### A screen of crystals that contain silicon for a given minimum direct gap

Which of 14 crystals that contain silicon has a minimum direct gap of 5.4 eV, within 0.2 eV? We calculate the minimum direct gap for one candidate at a time, with optB88-vdW in VASP 6.6.1. The structures used here come from an earlier relaxation with PBE. The known values of the mean atomic mass are these:

```
candidate           mean atomic mass (u)
ZrSiO4 (P-4m2)                      30.6
Si9Sn (Cm)                          37.1
Si9Ge (Cm)                          32.5
MgSiO3 (P2_1/c)                     20.1
SiGe (Pnma)                         50.4
SiSn (R3m)                          73.4
TiSi2O6 (C2)                        22.2
ZnSiO3 (Pmn2_1)                     28.3
SiO2 (P6_222)                       20.0
SiGe (zinc blende)                  50.4
Si4SnC5 (P3m1)                      29.1
La3Si2N3O4 (Immm)                   48.2
GaCuSiO4 (Cc)                       32.2
SiO2 (Pna2_1)                       20.0
```

Earlier results hold a useful hint for crystals that contain silicon. Those with a higher mean atomic mass tend to have a smaller minimum direct gap. So the mean atomic mass guides the search.

1. We start with Si4SnC5. The result is 2.4 eV.
2. The value is below the target. Next comes SiO2 (Pna2_1), whose mean atomic mass is lower at 20.0 u. The result is 5.5 eV.

So this is the crystal we were looking for.